**Selection of a crystal from point defects in crystals that contain tungsten for a set change in volume per atom**

To identify which of 13 point defects in crystals that contain tungsten had a change in volume per atom of 0.552 % within 0.100 %, the candidates were calculated individually with EAM in LAMMPS. Values of the distance to the site's neighbours for each candidate were available from earlier calculations and are listed in the following table.

| candidate | crystal structure | defect | mean distance to neighbours (Å) |
|---|---|---|---|
| TaW5Mo2 | Pm | Fe-doped, cell of 32 atoms | 2.7019 |
| W3Mo2 | I4/mmm | Ta-doped, cell of 25 atoms | 2.7424 |
| W2Mo | I4/mmm | Ti-doped, cell of 27 atoms | 2.7502 |
| Ta15W | Pm-3m | Zr-doped, cell of 32 atoms | 2.9022 |
| TaCo6W | P-6m2 | 5.56% Ni, +0.75% biaxial strain in the (0001) plane | 2.5532 |
| FeW3 | Fm-3m | Cu-doped, cell of 32 atoms | 2.6380 |
| Al5CuW2 | Cmmm | Ni-doped, +1.6% biaxial strain in the (110) plane, cell of 32 atoms | 2.7454 |
| TaW | Cmmm | Zr-doped, cell of 32 atoms | 2.8361 |
| TaAl5CuW | P4/mmm | Ag-doped, cell of 32 atoms | 2.9123 |
| Ta2W2Mo | R3m | Ti-doped, cell of 35 atoms | 2.7938 |
| TiCu4W | F-43m | 12.5% Ta | 2.8628 |
| TaW3Mo2 | Cm | 16.7% Zr | 2.7786 |
| W7Mo | P-4m2 | 14.3% Zr | 3.0069 |

Among point defects in crystals that contain tungsten, a larger distance to the site's neighbours had been found mostly to go with a larger change in volume per atom in earlier results. The search made use of this trend.

1. The search began with TaW3Mo2 with 16.7% Zr, which gave a change in volume per atom of 0.433 %.
2. As the value fell short of the target, the next candidate was Zr-doped TaW, whose distance to the site's neighbours was larger at 2.8361 Å. The result was 0.574 %.

The value agreed with the target of 0.552 %, so this crystal was taken as the one sought.